### Finding the biaxial strain in the (0001) plane that gives NaLiNb2O6 (R3) the wanted minimum direct gap

The question is simple to state: what biaxial strain in the (0001) plane gives NaLiNb2O6 (R3) a minimum direct gap of 3.10 eV, to within 0.01 eV? Calculations with PBE in Quantum ESPRESSO 7.5 provide the answer. Before these calculations, I relaxed the crystal structures with PBEsol. For this question, I am limited to 0, +1.2, +2.4 and +3.6 %.

At +1.2 % the calculation gives 3.16 eV. That is too high, and a single run does not tell me which way to go, so I make a second run at +3.6 %. It gives 3.04 eV. If I draw a straight line through the last two results, it meets the target near +2.4 %. I run the closest available setting, +2.4 %, and obtain 3.10 eV. This result lies within the tolerance of the target value, so no further run is needed.

The table below lists all the runs I have just described, in the order in which I made them.

| strain (%) | minimum direct gap (eV) |
|---|---|
| 1.2 | 3.16 |
| 3.6 | 3.04 |
| 2.4 | 3.10 |